# The share of Ga replaced by Al at which GaAs (zinc blende) reaches a chosen band gap

For GaAs (zinc blende), the aim was to find the share of Ga replaced by Al at which the band gap reaches 1.19 eV, to within 0.03 eV. The calculations were made with TPSS in VASP. Runs are possible only at the following settings: 0, 25, 50, 75 and 100 %.

The first run, at 100 %, gave 1.54 eV. With the extreme setting of the first run giving too high a result, every remaining candidate lay on a single side of it. Of these, 50 % was tried next, and the calculation returned 1.13 eV. As the runs at 50 % and 100 % lie on either side of the target, the next run was at 75 %, between them, giving 1.20 eV. With this result the target is met within the tolerance, after three runs.

The following table summarises each run in turn, from first to last.

| share replaced (%) | band gap (eV) |
|---|---|
| 100 | 1.54 |
| 50 | 1.13 |
| 75 | 1.20 |